Screening sheets that contain germanium for a target minimum direct gap

We searched among 10 sheets that contain germanium for one with a minimum direct gap of 1.066 eV, within 0.050 eV, calculating the minimum direct gap with rVV10 in the unnamed plane-wave code for one candidate at a time. The candidates and their mean nearest-neighbour distance, taken from earlier calculations, are summarised in the following table.

| candidate | form | mean nearest-neighbour distance (Å) |
|---|---|---|
| InGeTe3 | 2 layers | 2.69 |
| PtGeSe2S2 | 2 layers | 2.48 |
| GeSe | 4 layers | 2.61 |
| Ge4NClF4 | single layer | 2.00 |
| MgGeSn2O4 | 2 layers | 2.06 |
| GeSnBi4S8 | 2 layers | 2.77 |
| GeSbTe3 | 2 layers | 2.71 |
| GeSnSe2 | 2 layers | 2.66 |
| TiGeO3 | 2 layers | 1.93 |
| Ge2SeS | 3 layers | 2.51 |

Since earlier results for sheets that contain germanium show that a smaller minimum direct gap is mostly found where the mean nearest-neighbour distance is larger, the search was directed accordingly.

We began with TiGeO3, for which the calculation yields 1.956 eV.

As the value lies above the target, the search continued with PtGeSe2S2, which has a larger mean nearest-neighbour distance of 2.48 Å and gives 1.100 eV.

With agreement within the tolerance, this crystal is the one sought, found after two runs.